### The density of crystals that contain hafnium: looking for a target value

The question in this section is which of 10 crystals that contain hafnium has a density of 11.25 g/cm³, to within 0.30 g/cm³. The density was calculated one candidate at a time with PET-MAD-S 1.6 in UPET 0.3.1.

The mean atomic mass of each candidate is already known and is listed in the table below.

```
candidate           structure  mean atomic mass (u)
HfTaSi4                P2_1/m                    79
HfPtSi                   Pnma                   134
HfTiNbN3                 Imm2                    60
Hf3Ta2NbC6               C2/m                    89
HfSiGe3SnN8                Pm                    47
HfTi3Si4                   Pm                    54
Hf3CN2                   C2/m                    96
ZrHfTi2O8                  Cm                    41
SrHfO3       cubic perovskite                    63
HfTaNb2MoC5              Imm2                    70
```

The choice of candidates was guided by earlier results for crystals that contain hafnium, in which a higher mean atomic mass is mostly accompanied by a higher density.

1. For the first candidate, ZrHfTi2O8, the density is 5.13 g/cm³.
2. Since the result is too low, I moved to Hf3CN2, whose mean atomic mass is higher at 96 u, and this gives 13.34 g/cm³.
3. The last two results give a linear estimate of about 82 u for the mean atomic mass. Among those left, HfTaSi4 comes nearest at 79 u, and its result is 8.52 g/cm³.
4. Based on a straight line through the last two results, the mean atomic mass needed is about 89 u. The closest remaining candidate is Hf3Ta2NbC6 (89 u), giving 12.54 g/cm³.

The search therefore ended without a match. On the basis of the results so far and the rule guiding the search, the crystal being sought should have a mean atomic mass between 79 u and 89 u, yet none of the untried candidates falls within that range. The closest result was that of Hf3Ta2NbC6, at 12.54 g/cm³.